We want to find the strain along [010] under uniaxial stress at which the effective hole mass of HfO2 (Pca2_1) comes to 2.016 mₑ, to within 0.010 mₑ, using PBEsol calculations in VASP 6.6.1. The available settings are -0.8, 0, +0.8 and +1.6 %, and any answer must come from this list.

At 0 %, the starting point, the result is 1.905 mₑ.

Too low, and with one run we do not know in which direction to change the setting. The second run, at -0.8 %, gives 2.018 mₑ. The value is within the tolerance, and we stopped the search at this point, after two runs in total.